Among 8 crystals of space group C2, one is sought whose minimum direct gap equals 1.38 eV to within 0.10 eV. Calculations with G0W0@PBE in ABINIT are made for a single candidate at a time. Prior to these calculations, all structures had been relaxed using PBE+D3(BJ). The table below lists the known mean atomic mass of each candidate.

```
candidate,mean atomic mass (u)
InPTe2S2,77.5
SeS2,47.7
KLiH2O2,13.3
Hg3SeS2,124.1
AlPTe2S2,62.9
ZnHg2Se3,117.2
KCuH2O2,22.8
Cd3SeS2,80.1
```

Among crystals of space group C2, a higher mean atomic mass has mostly gone with a smaller minimum direct gap in earlier results. This trend is used to choose which candidate to try.

1. First to be calculated is InPTe2S2, with a minimum direct gap of 0.94 eV.
2. With the value below the target, a candidate with a lower mean atomic mass is needed, and AlPTe2S2 (62.9 u) gives 1.41 eV.

With this the search is complete after two runs: this is the crystal required.